Which of 8 crystals of space group Pm that contain nickel has a density of 8.44 g/cm³, within 0.07 g/cm³? To answer this, the density is computed with MACE-MPA-0, using MACE, for one candidate at a time.

For all candidates, the mean atomic mass is available in advance, as shown below.

```json
[
  {"candidate": "Fe5CoNi2B8", "mean atomic mass (u)": 33.88},
  {"candidate": "CrFe3NiPt", "mean atomic mass (u)": 78.88},
  {"candidate": "Co3NiSi2", "mean atomic mass (u)": 48.61},
  {"candidate": "Ni3IrSiGe3", "mean atomic mass (u)": 76.78},
  {"candidate": "V3CoNi3Si", "mean atomic mass (u)": 51.99},
  {"candidate": "CoNi2IrSi4", "mean atomic mass (u)": 60.11},
  {"candidate": "Al2Ni2CuAg5", "mean atomic mass (u)": 77.42},
  {"candidate": "Ni3IrSi4", "mean atomic mass (u)": 60.08}
]
```

The choice is guided by earlier results for crystals of space group Pm that contain nickel, in which a higher mean atomic mass was mostly accompanied by a higher density. The first calculation is made for V3CoNi3Si and yields 7.44 g/cm³. The value falls short of the target. The next choice is CoNi2IrSi4, which has a higher mean atomic mass of 60.11 u, and the calculation gives 7.88 g/cm³. Since the result is below the target, a crystal with a higher mean atomic mass is chosen next. This is Ni3IrSiGe3, whose mean atomic mass is 76.78 u, and its result is 9.16 g/cm³. The interval from 60.11 u to 76.78 u is where, according to the results and the guiding rule, the mean atomic mass of the wanted crystal should lie. None of the candidates not yet computed falls inside it, and the search therefore ended without a result. Its closest approach was CoNi2IrSi4, at 7.88 g/cm³.